**Shortest interatomic distance of ScAs (zinc blende) as a function of isotropic strain**

At what isotropic strain does ScAs (zinc blende) have a shortest interatomic distance of 2.504 Å, within 0.010 Å? Calculations with PBEsol in the unnamed plane-wave code answer this. The data cover the settings -4.18, 0, +0.48, +0.68 and +3.35 % and no others.

The search begins at 0 %, with a result of 2.615 Å. Given that stretching the lattice lengthens the bonds, and that the present result is too high, the search continues with -4.18 %. The value there is 2.506 Å. The search is complete after two runs, since the result lies within the tolerance.